# Worked example: which pressure yields the wanted Fermi velocity for TiCu (WC type)

Exercise: find the pressure for which the Fermi velocity of TiCu (WC type) equals 3.08 ×10⁵ m/s to within 0.01 ×10⁵ m/s. We use PBEsol, as implemented in VASP 6.6.1. Runs are possible only at the settings 0, 2.5, 5, 7.5 and 10 GPa.

A first calculation at 0 GPa yields 2.93 ×10⁵ m/s.
A first result below the target at the outermost setting leaves only one direction open. The search therefore turns to 2.5 GPa and finds 3.01 ×10⁵ m/s.
The linear estimate is 4.7 GPa. Of the available settings, 5 GPa is nearest. It yields 3.08 ×10⁵ m/s.
The value matches the target within the tolerance. The search is complete after three runs.